**Searching among crystals of space group Immm for a given density**

The task is to find, among 9 crystals of space group Immm, a crystal with a density of 6.03 g/cm³, to within 0.20 g/cm³. Each candidate is calculated separately with PET-MAD-S 1.6 in UPET 0.3.1. The mean atomic mass of every candidate is known beforehand and is shown below.

```
candidate,mean atomic mass (u)
GaIn2Se3,89.4
V3B4,28.0
GaIn2Te3,113.7
GaIn2S3,65.9
Rb2CdI3Cl,99.9
Hg2PbTeSe2,149.0
ZrTaGe2,104.4
SiGe2SnO8,35.0
Pb3TeSe2,151.2
```

Among crystals of space group Immm, a higher mean atomic mass has mostly gone with a higher density in earlier results. This helps us decide which candidate to try. The search opens with ZrTaGe2, whose density turns out to be 9.70 g/cm³. That is too high, so next we pick a crystal with a lower mean atomic mass: V3B4, at 28.0 u. It gives 5.52 g/cm³. Following the straight line through the last two results leads to a mean atomic mass near 37.3 u. The best match left is SiGe2SnO8, at 35.0 u. Its value is 6.02 g/cm³. This is within the tolerance of the target, so this crystal is the one we were looking for.